**Setting the minimum direct gap of WS2 (P6_3/mmc) by variation of biaxial strain in the (0001) plane**

Calculations (rVV10, VASP) are used to find at which biaxial strain in the (0001) plane the minimum direct gap of WS2 (P6_3/mmc) equals 1.71 eV, to within 0.03 eV. The available settings are limited to -1.5, 0, +1.5 and +3 %.

At +3 %, 1.37 eV is obtained. The first run was made at an end of the available range and gave a value that was too low, so only settings on one side remain. 0 % was run next and gave 1.69 eV. This is within the tolerance, and the search ends.